The question here is at which biaxial strain in the (001) plane the volume per atom of Cu2SiS3 (Cmc2_1) reaches 16.834 Å³, within 0.030 Å³. I answer it with calculations using PBEsol in the unnamed plane-wave code. For reference, the settings that can be run are -3, -2, -1 and 0 %. Values in between cannot be computed directly.

The run at 0 % comes out at 17.057 Å³. The value so far is too high. Since stretching a crystal usually gives it more volume, the next run moves to -2 %, which gives 16.596 Å³. Linearly, the last two runs point to about -1.0 %. The run at -1 %, as close as the settings allow, gives 16.823 Å³. This meets the target of 16.834 Å³ within the tolerance, which ends the search.